Among 11 films that contain indium, which one has an electron affinity equal to 3.825 eV, to within 0.050 eV? We answer this by calculating the electron affinity of candidates in turn, using PBE in GPAW. The crystal structures had been relaxed beforehand with PBEsol.

Earlier calculations have provided the band gap for every candidate. These are collected in the following table.

| candidate | crystal structure | film | band gap (eV) |
|---|---|---|---|
| GaInSbN(11-20) | P3m1 | 7.7 Å | 0.2 |
| AlIn2Sb3(11-20) | P3m1 | 9.1 Å | 0.8 |
| GaInAsP(010) | Cm | 8.1 Å | 1.2 |
| InTe(101) | I4/mcm | 8.1 Å | 0.2 |
| AlIn4Sb5(100) | Imm2 | 6.9 Å | 0.2 |
| GaInP2(11-20) | R3m | 8.0 Å | 1.3 |
| Ta3In3Se4O8(001) | – | 8 Å, Se at the surface | 0.4 |
| Al3In2P5(100) | Imm2 | 6.0 Å | 0.5 |
| NaInTe2(101) | I4/mcm | 10.8 Å | 0.9 |
| InAlSb2(11-20) | R3m | 4.5 Å | 1.3 |
| InCuSe2(110) | I-42d | 6.1 Å | 0.7 |

For films that contain indium, earlier results indicate that the electron affinity is mostly smaller where the band gap is larger. We let this steer the search.

Starting with AlIn4Sb5(100), the calculation gives 4.322 eV. To bring the value down, we move to InCuSe2(110), whose band gap of 0.7 eV is larger. Its result is 4.210 eV. Since the value is too high, we choose NaInTe2(101), with a larger band gap of 0.9 eV, and obtain 3.984 eV. Too high, so a larger band gap is wanted. We take GaInAsP(010) (1.2 eV), which yields 3.839 eV. This crystal is therefore the one we wanted, found after four runs.